In this exercise, the pressure is varied until the volume per atom of Nb3WO8 (P2/m) equals 11.568 Å³ within 0.050 Å³. The values are calculated with PBE using VASP 6.6.1. Only the settings 0, 5, 10 and 20 GPa may be used for runs. Intermediate values are not accessible.

Starting at 0 GPa, we obtain 11.805 Å³. We know from physics that pressure lowers the volume per atom. With the present value too high, the appropriate next setting is 5 GPa, and the calculation there gives 11.578 Å³. This lies within the tolerance of the target, and the search ends here after two runs.